### Finding the shear strain between [0001] and [11-20] that gives Sr3Au2 (R-3) a chosen mean nearest-neighbour distance

Which shear strain between [0001] and [11-20] gives Sr3Au2 (R-3) a mean nearest-neighbour distance of 3.218 Å? A deviation of up to 0.001 Å is accepted. The mean nearest-neighbour distance is calculated with PET-OMat-S in UPET 0.3.1. The available settings are 0, +1.12, +2.25 and +3.38 %. No others can be computed.

The first run, at 0 %, gives 3.230 Å.
The value from the first run is too high. That run used an extreme setting, so every remaining setting lies on one side. We try +1.12 % next and get 3.228 Å.
The direction was right, the step too small. Next is +3.38 %, which gives 3.218 Å.
That is within the tolerance, so no further run is needed. Total: three runs.